The task is to find which of 11 single layers has an electron affinity of 2.091 eV, within 0.100 eV. The electron affinity is calculated for one candidate at a time, with PBE+D3(BJ) in ABINIT.

From earlier calculations, the band gap of each candidate is already known, and the values are listed below.

```
candidate  band gap (eV)
ZnCdCl4             4.08
MgCl2               6.08
CaCl2               5.77
InSe                1.59
MgAl2S4             2.12
Na2SnH6O6           3.87
InAgI4              0.74
CdI2O6              3.36
SnO                 2.58
MgBr2               4.85
Bi2S3               1.15
```

To decide which candidate to try, we rely on earlier results for single layers, in which those with a larger band gap mostly have a smaller electron affinity. The search starts with InSe, for which the result is 4.411 eV. The value is too high. A larger band gap should help, so we take CaCl2, whose band gap is 5.77 eV, and obtain 2.445 eV. Since the result is above the target, we turn to a crystal with a larger band gap, namely MgCl2 (6.08 eV). It gives 2.155 eV. The search is thus finished after three runs, since this crystal is the one we set out to find.